## Finding the biaxial strain in the (100) plane that gives In2SiGeO7 (Cm) a set strain normal to the plane

Unnamed-code calculations with PBE guide the search. The target is a strain normal to the plane of 1.5 % for In2SiGeO7 (Cm), within 0.2 %. We vary the biaxial strain in the (100) plane. The runs exist for -1.5, -0.75, +0.75 and +1.5 %, and for no other settings.

We begin with +1.5 %. This gives -1.6 %. Physics points the way here: a crystal that is stretched in a plane usually gets thinner across it. With the value too low, we pick +0.75 %. The result is -0.8 %.

We draw a straight line through the last two results. It hits the target near -1.41 %. We run at -1.5 %, the closest setting, and get 1.4 %. This lies within the tolerance of the target, so the search ends.